Which of 10 crystals of space group P-3m1 has a density of 5.5 g/cm³, within 0.2 g/cm³? To answer this, the density is calculated with PBE in the unnamed plane-wave code for one candidate after another.

For each candidate, the mean atomic mass is already known and is given in the following table.

<table>
<tr><th>candidate</th><th>mean atomic mass (u)</th></tr>
<tr><td>Ta3N</td><td>139</td></tr>
<tr><td>ScIn2Se2</td><td>87</td></tr>
<tr><td>Al2O3</td><td>20</td></tr>
<tr><td>Y3F2</td><td>61</td></tr>
<tr><td>InAgF2</td><td>65</td></tr>
<tr><td>AlAs5</td><td>67</td></tr>
<tr><td>Bi3Sb2</td><td>174</td></tr>
<tr><td>Ge2Br3</td><td>77</td></tr>
<tr><td>V2AlC</td><td>35</td></tr>
<tr><td>NaAl5O2</td><td>24</td></tr>
</table>

Since earlier results for crystals of space group P-3m1 mostly pair a higher mean atomic mass with a higher density, the mean atomic mass of each candidate serves as a guide to its density.

1. A first calculation for Ge2Br3 gives a density of 3.9 g/cm³.
2. Since the value is too low, the next choice is ScIn2Se2, with a higher mean atomic mass of 87 u. The result is 5.4 g/cm³.

That value is close enough to 5.5 g/cm³, so this crystal is the one sought, found after two runs.